The task here is to pick out, from 9 point defects in crystals that contain titanium, one with a defect formation energy of 2.9 eV to within 0.2 eV. The defect formation energy is calculated one crystal after another, using LDA in Quantum ESPRESSO. We already have the maximum shift of a host atom for all candidates from earlier calculations:

```
candidate  crystal structure                                                                     defect  max. shift of a host atom (Å)
Ti3V2Si3            P6_3/mcm                                                V vacancy, cell of 31 atoms                           0.05
TiN                   I4/mmm  N interstitial, −4.5% biaxial strain in the (001) plane, cell of 33 atoms                           0.62
TiO2                    Pbcn                                           O interstitial, cell of 25 atoms                           0.80
HfTi3O8                   Pm                                  O vacancy (site 8 of 8), cell of 23 atoms                           0.37
TiAlMoC                P-6m2                                               Ti vacancy, cell of 31 atoms                           0.10
TiAlRu2              Heusler                                               Ru vacancy, cell of 31 atoms                           0.03
TiBrCl                P4/nmm                                               Cl vacancy, cell of 23 atoms                           0.32
Ti3NbSi4                Pmmm                                 Si vacancy (site 2 of 2), cell of 31 atoms                           0.08
HfTiN2                P4/mmm                                        Ti-on-Hf antisite, cell of 32 atoms                           0.04
```

Guide for the choice: in earlier results for point defects in crystals that contain titanium, those with a larger maximum shift of a host atom mostly also have a higher defect formation energy. Candidate 1 is the Ti-on-Hf antisite in HfTiN2, with a defect formation energy of 0.0 eV. Too low. Going to a larger maximum shift of a host atom, I picked the O vacancy in HfTi3O8 (0.37 Å), which gives 6.3 eV. A straight line through the last two results puts the target at a maximum shift of a host atom of about 0.19 Å. Among the remaining candidates, the Ti vacancy in TiAlMoC comes nearest, at 0.10 Å. It gives 4.6 eV. The result is above the target, so the next candidate should have a smaller maximum shift of a host atom. The V vacancy in Ti3V2Si3 has 0.05 Å and comes out at 2.9 eV. So this crystal is the one, and no further candidates need checking.